The aim is a density of 11.31 g/cm³ for WMo2N3 (C2/m), within 0.02 g/cm³, and the setting to vary is the biaxial strain in the (001) plane. Each run is a PET-MAD-S 1.6 calculation in UPET 0.3.1. The runs I have available cover 0, +1, +2 and +3 % and nothing in between.

At 0 % I obtain 11.58 g/cm³. The current result is too high. I use the fact that stretching a crystal usually lowers its density, so +1 % is the natural next step. It gives 11.44 g/cm³. Drawing a straight line through the last two results, I expect the target near +1.9 %. I take the closest available setting, +2 %, and get 11.31 g/cm³. This is close enough to the target of 11.31 g/cm³, and the search ends after three runs.

For reference, here are all of these runs in the order I carried them out.

| strain (%) | density (g/cm³) |
|---|---|
| 0 | 11.58 |
| 1 | 11.44 |
| 2 | 11.31 |